## Selecting among crystals of space group P2_1/m by band gap

The runs below search 11 crystals of space group P2_1/m for one with a band gap of 1.84 eV, within 0.10 eV. Candidates are taken in turn, and each is calculated with optB88-vdW in CP2K. Earlier calculations give the volume per atom of each candidate, and these values are listed in the following table.

\begin{tabular}{lr}
\hline
candidate & volume per atom (Å³) \\
\hline
BaCSNCl & 23.191 \\
Si2GeN4 & 11.254 \\
HfSeS & 24.215 \\
Si2PbN4 & 13.323 \\
Si2SnN4 & 12.556 \\
Mo2Te3Se & 26.176 \\
Sn2Te & 38.531 \\
W2Te3Se & 26.308 \\
ZrSeS & 24.653 \\
GeSeS & 22.154 \\
Re2Te3Se & 25.771 \\
\hline
\end{tabular}

Earlier results for crystals of space group P2_1/m show that those with a larger volume per atom mostly have a smaller band gap, and this guided the choice of candidates. For ZrSeS, the first crystal tried, the result is 0.57 eV. Since the value lies below the target, the search moves to a smaller volume per atom and takes Si2PbN4 (13.323 Å³), which yields 0.90 eV. The result is too low. A crystal with a smaller volume per atom is chosen next, namely Si2GeN4, with 11.254 Å³, and the calculation gives 3.51 eV. A linear estimate from the last two results suggests a volume per atom of about 12.578 Å³. Among the crystals not yet calculated, Si2SnN4 is the closest, at 12.556 Å³, and its result is 2.21 eV. The search ended after four runs without a match. Taken together, the results so far and the rule that guided the search point to a crystal with a volume per atom between 12.556 Å³ and 13.323 Å³, but none of the untried candidates falls in that range. The closest result was that of Si2SnN4, at 2.21 eV.